I search for the pressure at which the lattice parameter a of ZrTiSn2O6 (P4/mmm) comes to 3.978 Å, accepting a deviation of 0.004 Å. Each run is a PET-OMAD-S calculation in UPET. The settings available to me are 0, 4, 8 and 12 GPa, and nothing in between.

A first run at 4 GPa yields 4.005 Å. 12 GPa is the next setting I try, because the value is too high and pressure usually shortens the lattice parameters. It yields 3.953 Å. A linear estimate from the last two runs puts the target at about 8.2 GPa. I use the nearest setting, 8 GPa, and obtain 3.978 Å. This is within the tolerance, so the search ends here after three runs.

For reference, here are all the runs described above, in the order they were carried out.

```
pressure (GPa)  a (Å)
4               4.005
12              3.953
8               3.978
```